Which of 10 crystals that contain nitrogen has an effective hole mass of 0.369 mₑ, within 0.040 mₑ, is settled here by calculating the candidates one after another with r2SCAN in GPAW.

From earlier calculations, the band gap is available for every candidate. These values appear in the table that follows.

| candidate | band gap (eV) |
|---|---|
| Si3GeC2N8 (Pm) | 2.0 |
| Al4In2P5N (Cm) | 0.3 |
| Zn6WMoN8 (Pm) | 2.5 |
| AlBN2 (Pca2_1) | 5.3 |
| RbN3 (P4/mmm) | 4.3 |
| NaNbN2 (R-3m) | 1.3 |
| B4AsN3 (P-43m) | 1.0 |
| Ca2AuN (Heusler) | 0.5 |
| Ta3NbN4O4 (Cm) | 2.4 |
| YAl3N4 (P3m1) | 2.9 |

As earlier results for crystals that contain nitrogen show, those with a larger band gap tend to have a larger effective hole mass, which serves as a guide in choosing candidates.

For Ta3NbN4O4, the first candidate, the effective hole mass comes out as 1.236 mₑ. Since the value is too high, a crystal with a smaller band gap is chosen next. This is Al4In2P5N, with 0.3 eV, and it gives 0.273 mₑ. According to a linear estimate from the last two results, the target lies at a band gap of about 0.5 eV. Among those left, Ca2AuN is nearest (0.5 eV) and gives 0.257 mₑ. Contrary to expectation, the value for Ca2AuN moves away from the target. Clearly band gap is not the only factor, and the search continues. With the value too low, B4AsN3 follows, having a larger band gap of 1.0 eV. It gives 0.379 mₑ. With this result inside the tolerance, the search among crystals ends after four runs.